I want to know at which biaxial strain in the (10-10) plane the volume per atom of Sb (R-3m) reaches 31.0 Å³, within 0.1 Å³. I answer this with PBE calculations in VASP. The available runs cover -3, -2, -1 and 0 % and nothing in between.

At 0 % the result is 31.8 Å³. At this point the value was too high, and it is known that stretching a crystal usually gives it more volume. Following that, I tried -2 %, which gave 31.0 Å³. That is close enough, so no further runs were needed.